## Choosing among crystals with the Heusler structure that contain phosphorus by band gap

Using VASP with PBEsol, we calculate the band gap of 10 crystals with the Heusler structure that contain phosphorus, one at a time, looking for a value of 1.0 eV within 0.1 eV. Earlier calculations have already provided the volume per atom for all the candidates, which are listed here.

| candidate | volume per atom (Å³) |
|---|---|
| Sr2AuP | 25.5 |
| MnNi2P | 11.0 |
| KNa2P | 23.0 |
| Ba2AuP | 28.9 |
| CsK2P | 32.6 |
| NaLi2P | 14.9 |
| Li2CuP | 11.9 |
| LiAg2P | 15.0 |
| CsNa2P | 26.5 |
| Ca2AuP | 21.9 |

Among crystals with the Heusler structure that contain phosphorus, a larger volume per atom has mostly gone with a larger band gap in earlier results. This helps us decide which candidate to try.

1. The search begins with MnNi2P, for which the result is 0.0 eV.
2. This is too low, so the next candidate should have a larger volume per atom: CsNa2P, with 26.5 Å³. It gives 0.9 eV.

As this falls within the tolerance, the search ends with this crystal, after two runs in total.